Selecting from crystals of the Cu3Au type that contain silver by shear modulus

Among 8 crystals of the Cu3Au type that contain silver, which one has a shear modulus of 27.1 GPa (within 0.3 GPa)? We compute candidates singly with PBE in GPAW.

Earlier calculations supply the mean nearest-neighbour distance for all candidates. We list them in the table below.

```
candidate	mean nearest-neighbour distance (Å)
InAg3	2.99
VAg3	2.92
Ti3Ag	2.89
AgRh3	2.77
Ag3Au	2.93
Ag3Hg	2.99
ZnAg3	2.89
MgAg3	2.94
```

We let earlier results guide the choice: for crystals of the Cu3Au type that contain silver, the shear modulus is mostly lower where the mean nearest-neighbour distance is larger. We start with AgRh3, which gives 81.4 GPa. That is too high, so we take a crystal with a larger mean nearest-neighbour distance: InAg3, with 2.99 Å. It gives 20.6 GPa. We need a smaller mean nearest-neighbour distance and take MgAg3, with 2.94 Å. It returns 27.4 GPa. With this the target 27.1 GPa is reached, and this crystal is our answer. The search uses three runs.